The task is to find which of 11 crystals that contain magnesium has a formation energy of −0.9038 eV/atom, within 0.1000 eV/atom. The formation energy is calculated one candidate at a time with PBEsol in VASP. Here is the mean nearest-neighbour distance of each candidate, taken from earlier calculations:

| candidate | structure | mean nearest-neighbour distance (Å) |
|---|---|---|
| MgZn3CdS5 | R3m | 2.351 |
| GdMgCo4 | F-43m | 2.579 |
| Mg3CoSi2O8 | Pmc2_1 | 1.762 |
| MgZnSn2As4 | Aem2 | 2.501 |
| MgHfO3 | R32 | 2.044 |
| Mg5Zn3Se4S4 | Cm | 2.432 |
| CaYbMg4Bi4 | C2/m | 2.974 |
| MgSnS2 | P4/mmm | 2.750 |
| Y2Mg3Cd5 | Amm2 | 2.823 |
| MgAgP | half-Heusler | 2.615 |
| MgCuO2 | Pmn2_1 | 1.942 |

A helpful pattern from earlier work on crystals that contain magnesium is that those with a larger mean nearest-neighbour distance mostly have a higher formation energy. We can use that to decide which candidate to try.

1. For the first run I took MgZnSn2As4, and the result is −0.1788 eV/atom.
2. That is too high, so the next candidate should have a smaller mean nearest-neighbour distance: MgZn3CdS5, with a mean nearest-neighbour distance of 2.351 Å. It gives −0.8709 eV/atom.

That is close enough to −0.9038 eV/atom, so the search stops with this crystal.